The question is which biaxial strain in the (100) plane brings the volume per atom of MgTiGeO5 (Amm2) to 11.8 Å³, within 0.1 Å³. Each run uses rigid-ion Morse in LAMMPS 22 Jul 2025. Runs can be made at 0, +1.5, +3 and +4.5 % and at no other settings.

The first run, at 0 %, gives 11.2 Å³. It is known that stretching a crystal usually gives it more volume. With the current value too low, the next setting is +1.5 %, giving 11.4 Å³. On a straight line through the last two points, the target lies at about +4.5 %. A run at the nearest setting, +4.5 %, gives 11.9 Å³. This is within tolerance of the target, 11.8 Å³, and the search ends after three runs.